The question was at which share of Zn replaced by Al Zn5Au (P-62m) would have a distance to the site's neighbours of 2.7673 Å, to within 0.0010 Å. Calculations with HSE06 in the unnamed plane-wave code were used to answer it. Calculations could be done only for the settings 0, 3.33, 6.67 and 20 %, and no values between or beyond these were available.

I started at 6.67 %, which gave 2.7959 Å.

The value was above the target. Since one run could not show the direction, a second run was made at 20 %, which gave 2.7961 Å.

Since the last step went in the wrong direction, the next run was made on the other side, at 0 %, and gave 2.7678 Å.

This met the target of 2.7673 Å within the tolerance, so the search was complete.